The biaxial strain in the (0001) plane at which the mean nearest-neighbour distance of ScInN2 (P3m1) comes to 2.1086 Å, within 0.0010 Å, is sought. Calculations were performed with PET-MAD-S 1.6 in UPET. No settings other than -3, -2, -1 and 0 % were considered in the calculations.

A first run is made at 0 %. It gives 2.1210 Å. The next run used -1 %, which gave 2.1164 Å. This setting was chosen on the side indicated by physics, since stretching a crystal usually moves its atoms apart and the preceding value was too high. By a linear estimate from the last two runs, the target lies at about -2.7 %. The run is made at the nearest available setting, -3 %, and gives 2.1046 Å. The target is estimated at about -2.3 % by a straight line through the two latest runs. The nearest setting that can be used is -2 %, and it gives 2.1116 Å. Between the neighbouring settings -3 % and -2 % the result passes through the target 2.1086 Å, but neither setting gives a value within the tolerance. A straight line through the two results meets the target at about -2.4 %. The closer setting is -2 %, with 2.1116 Å.